We look for the biaxial strain in the (11-20) plane at which TiVC2 (R-3m) has an in-plane stress of −4.6 GPa, within 0.9 GPa. The runs use GFN1-xTB in tblite 0.8.0. The search is limited to -2, -1, +1 and +2 %. Runs at other settings are not possible.

A first calculation at +1 % returns 4.2 GPa. So far the result is too high. We know that more stretching needs more tensile stress. This points to −1 %, which gives −4.4 GPa. That is close enough to −4.6 GPa. The search stops after two runs.